This search looks for the pressure that brings the mean nearest-neighbour distance of ZrRu (CsCl type) to 2.794 Å, with a tolerance of 0.002 Å, using PET-OMat-S calculations run in UPET 0.3.1. We were able to run the calculations at 0, 2, 4, 6 and 8 GPa, and at no other settings.

A first calculation at 0 GPa gives a value of 2.833 Å. With the value too high, the choice of the next setting follows from the fact that pressure usually brings the atoms closer together. Accordingly, 2 GPa is tried next, and it yields 2.822 Å. Drawing a straight line through the two most recent points gives roughly 7.1 GPa for the target. The closest setting we can use is 8 GPa, and it yields 2.794 Å. The search is therefore complete after three runs.

For reference, every run from the preceding steps is collected here in chronological order.

```
pressure (GPa),mean nearest-neighbour distance (Å)
0,2.833
2,2.822
8,2.794
```